# Adjusting strain along [11-20] under uniaxial stress to reach a target transverse strain for CdO (wurtzite)

Using PBEsol in VASP 6.6.1, I search for the strain along [11-20] under uniaxial stress that gives CdO (wurtzite) a transverse strain of 0.9 %, with a tolerance of 0.1 %. Calculations can be run at -2, -1, +1 and +2 %, but not at values in between or beyond these.

Starting at +1 %, I get -0.5 %.

The value so far is too low. Since a crystal that is stretched in one direction usually shrinks across it, I moved to -2 %, which gave 0.9 %.

The value is within the tolerance, which completes the search in two runs.